**Lattice parameter a of crystals of the CsCl type that contain molybdenum: search for a target value**

To identify a crystal with a lattice parameter a of 2.995 Å (tolerance 0.010 Å) among 12 crystals of the CsCl type that contain molybdenum, candidates were calculated sequentially with PET-OMat-S in UPET.

The following table lists the candidates with their mean atomic masses, which are known beforehand.

| candidate | mean atomic mass (u) |
|---|---|
| MnMo | 75 |
| HfMo | 137 |
| CoMo | 77 |
| TiMo | 72 |
| MoSi | 62 |
| NbMo | 94 |
| TaMo | 138 |
| WMo | 140 |
| ZrMo | 94 |
| PtMo | 146 |
| FeMo | 76 |
| RuMo | 99 |

Among crystals of the CsCl type that contain molybdenum, a higher mean atomic mass has mostly been found together with a larger lattice parameter a in earlier results. This trend is used to select candidates.

1. The first candidate is TaMo. Its lattice parameter a comes out as 3.230 Å.
2. Too high. Moving to a lower mean atomic mass, the next run is CoMo (mean atomic mass 77 u), with a result of 2.997 Å.

This is the required crystal. The search is complete after two runs.